Using LDA in FLEUR, we search for the pressure at which the band gap of SrBi2O6 (P-31m) equals 1.319 eV within 0.008 eV. Before these calculations, all structures had been relaxed with r2SCAN. Calculations can be run at 0, 3, 6, 9 and 12 GPa and at no other settings.

We start at 0 GPa and obtain 1.249 eV. Since the first run, at an extreme setting, came out too low, settings on only one side are left. Next: 6 GPa, giving 1.362 eV.

A straight line through the last two runs reaches the target at about 3.7 GPa. The nearest available setting, 3 GPa, gives 1.315 eV. That lies within tolerance of the target of 1.319 eV. The search ends after three runs.